Locating a wanted surface energy among films that contain indium

Among 12 films that contain indium, the search looks for a surface energy of 0.214 J/m², within 0.040 J/m². Each candidate receives its own calculation with PBEsol in GPAW.

Earlier calculations provide the mean nearest-neighbour distance of every candidate. The table shows these values.

```
candidate	crystal structure	film	mean nearest-neighbour distance (Å)
GaInTl2Se4(110)	P2/m	13.6 Å	2.5993
LiInTe2(11-20)	P3m1	4.5 Å	2.6780
LiInAgPd(110)	F-43m	4.5 Å	2.7059
InPbTe2(110)	P4/mmm	12.6 Å	3.0531
Al2InSbAs2(100)	Imm2	10.5 Å	2.5140
AlInCO(11-20)	P3m1	6.8 Å	1.9299
InAlN2(010)	Pna2_1	13.3 Å	1.9306
ZnInAgTe3(010)	Cm	8.9 Å	2.6452
YIn2N3(010)	Immm	4.8 Å	2.3081
Na3In(100)	I4/mmm	7.3 Å	3.2592
Al2Ga2InAs5(11-20)	R3m	8.1 Å	2.4634
InAs(110)	zinc blende	8.6 Å	2.6165
```

For films that contain indium, earlier results link a larger mean nearest-neighbour distance to a lower surface energy in most cases. The choice of the next candidate follows this trend.

Al2Ga2InAs5(11-20) comes first and gives 0.660 J/m². Since the value lies above the target, the search picks LiInTe2(11-20), whose mean nearest-neighbour distance of 2.6780 Å is larger. It gives 0.229 J/m². The search ends here, after two runs, with this crystal as the answer.